The target was a bulk modulus of 265.4 GPa, within 8.0 GPa. The candidates were 15 crystals of space group P2/m. I calculated one at a time, with PET-OMat-S in UPET. These are the mean nearest-neighbour distances from earlier calculations, one per candidate.

| candidate | mean nearest-neighbour distance (Å) |
|---|---|
| Zr3HfCu2 | 2.833 |
| Nb2VRe | 2.725 |
| Y6ScInN8 | 2.395 |
| Co2NiPtSi8 | 2.328 |
| GeBiSbTe4 | 2.952 |
| HfTiNbVN4 | 2.177 |
| HfTaNb2N4 | 2.210 |
| Mn3Ni2Pd | 2.539 |
| Fe2CoCu | 2.517 |
| WMo7 | 2.737 |
| W2Si3Ge | 2.608 |
| MnFe2CoNi2 | 2.468 |
| Co5NiCu2 | 2.469 |
| HfTi7N8 | 2.124 |
| Au3PdSb | 2.756 |

Earlier results for crystals of space group P2/m show that those with a larger mean nearest-neighbour distance mostly have a lower bulk modulus. I used that to pick the next candidate.

Mn3Ni2Pd came first, with a result of 164.2 GPa.

The value was too low, so the next candidate needed a smaller mean nearest-neighbour distance. HfTiNbVN4 has 2.177 Å. Its result was 256.9 GPa.

From the last two results, a linear estimate suggests a mean nearest-neighbour distance of about 2.144 Å. So I ran HfTi7N8, whose mean nearest-neighbour distance of 2.124 Å is closest. That gave 268.4 GPa.

That matches 265.4 GPa within the tolerance. This is the one. It took three runs.